Finding among crystals that contain hydrogen a crystal with a given band gap

Among 10 crystals that contain hydrogen, the workflow searches for one with a band gap of 7.202 eV within 0.200 eV. The band gap is obtained from G0W0@PBE calculations in VASP, one candidate at a time. The calculations start from structures that were relaxed earlier with PBE. For all candidates, the mean atomic mass is available before the search begins. The values are as follows.

| candidate | structure | mean atomic mass (u) |
|---|---|---|
| NaH | rock salt | 12 |
| MgH4Cl2O2 | C2/m | 15 |
| K2PH4N | Pm | 16 |
| NaHF2 | R-3m | 15 |
| CaHClO | P6_3mc | 23 |
| KBH4 | F-43m | 9 |
| NaHO | Cmcm | 13 |
| AgHF2 | R-3m | 37 |
| CdHBrO | P6_3mc | 52 |
| Cs4HI2F | Cmmm | 101 |

Previous results for crystals that contain hydrogen point to a common trend, in which candidates with a higher mean atomic mass mostly have a smaller band gap. This trend is used to pick the next candidate. The first candidate is K2PH4N, with a calculated band gap of 4.097 eV. The last result falls short of the target, so KBH4 is calculated next, with a lower mean atomic mass of 9 u. It gives 9.488 eV. From the last two points, a straight line predicts a mean atomic mass of roughly 12 u. The nearest remaining crystal is NaH, with 12 u. It yields 6.071 eV. With the results at hand and the rule that steered the search, a suitable crystal would have a mean atomic mass somewhere between 9 u and 12 u. Among the candidates not yet tried, none lies in that range, and the search is closed after three runs. For reference, the closest value found was 6.071 eV, obtained for NaH.